Biaxial strain in the (110) plane as a means to set the volume per atom of Sc5In2N7 (I4/mmm)

We determine, with PBE in VASP, the biaxial strain in the (110) plane at which Sc5In2N7 (I4/mmm) attains a volume per atom of 11.701 Å³ to within 0.030 Å³. Calculations are available only at -2, -1, 0, +1 and +2 %.

A first calculation at 0 % yields 11.998 Å³.

The result so far is too high. Given that stretching a crystal usually gives it more volume, −2 % is run next and yields 11.690 Å³.

This meets the target of 11.701 Å³ within tolerance, ending the search after two runs.